### Target volume per atom of TiVSi2 (Cmmm) and the corresponding pressure

At what pressure does TiVSi2 (Cmmm) have a volume per atom of 13.6 Å³, within 0.1 Å³? This is determined by calculation, using RPBE in VASP 6.6.1. Only the settings 0, 4, 8 and 12 GPa are available for calculation.

At 8 GPa the result is 13.4 Å³. It is known that pressure lowers the volume per atom. As the present value is too low, the next run uses 4 GPa, which returns 13.7 Å³. This is within tolerance of the target, so the search ends after two runs.